The aim is to identify, from 10 crystals of the ReO3 type, a crystal whose lattice parameter a equals 3.794 Å with a tolerance of 0.050 Å. Candidates are calculated one after another with PBE in VASP 6.6.1. For each candidate, the mean atomic mass is available in advance and is shown below.

| candidate | mean atomic mass (u) |
|---|---|
| WS3 | 70.00 |
| LuF3 | 57.99 |
| WSe3 | 105.19 |
| SbF3 | 44.69 |
| AlF3 | 20.99 |
| InH3 | 29.46 |
| LaF3 | 48.98 |
| TiF3 | 26.22 |
| FeCl3 | 40.55 |
| BiCl3 | 78.83 |

In the case of crystals of the ReO3 type, earlier work shows that a higher mean atomic mass is largely associated with a larger lattice parameter a, and the search is steered accordingly.

The search starts with LaF3, yielding 4.684 Å. As this exceeds the target, a crystal with a lower mean atomic mass is chosen next: AlF3, with 20.99 u, which gives 3.640 Å. The last two results, joined by a straight line, point to a mean atomic mass of about 25.12 u. Among the candidates left, TiF3 is nearest, with 26.22 u, and gives 3.949 Å. On the basis of the results obtained and the rule guiding the search, the sought crystal is expected to have a mean atomic mass between 20.99 u and 26.22 u. None of the remaining untested candidates falls within this interval, and the search therefore ends without a match after three runs. The closest result was obtained for AlF3, at 3.640 Å.